Which of 13 crystals of space group P2/m has a Fermi velocity of 4.4 ×10⁵ m/s, within 0.1 ×10⁵ m/s? We calculate the Fermi velocity for one candidate at a time with PBE in SIESTA.

From earlier calculations, the candidates have these mean nearest-neighbour distances:

| candidate | mean nearest-neighbour distance (Å) |
|---|---|
| HfCrMo2 | 2.6817 |
| FeCoNiPt | 2.5834 |
| NiCu2Ag | 2.6366 |
| Cu2AgIr | 2.6717 |
| Au2PdPt | 2.8656 |
| NiPtMo2 | 2.6795 |
| FeNiPtIr | 2.6393 |
| PtIr3 | 2.6739 |
| ZrCrMo2 | 2.6856 |
| NiPtRu2 | 2.6680 |
| CoRhRu2 | 2.6453 |
| NbW2Mo | 2.7661 |
| Ni3Pt | 2.5028 |

Among crystals of space group P2/m, those with a larger mean nearest-neighbour distance mostly have a higher Fermi velocity, according to earlier results. The search follows this. Starting with HfCrMo2, we obtain 4.2 ×10⁵ m/s. Since the value is too low, the next candidate has a larger mean nearest-neighbour distance. That is ZrCrMo2, with 2.6856 Å. Its result is 4.5 ×10⁵ m/s. This crystal fits. No further candidate is needed.